The task is set for Zn2GaPN4 (I-4). At which biaxial strain in the (001) plane does its volume per atom come to 10.735 Å³, within 0.010 Å³? Calculations with PBEsol in VASP are used to answer this. Available settings: 0, +1, +2 and +3 %. No other settings can be run.

The starting point is 0 %. There, 10.565 Å³ is found. +1 % is chosen next. The reason is that the current value is too low and stretching a crystal usually gives it more volume. The run at +1 % gives 10.654 Å³. From a linear estimate, the target is expected near +1.9 %. So +2 % is used, as the closest setting. The result is 10.738 Å³. The tolerance is met, so no further runs are needed.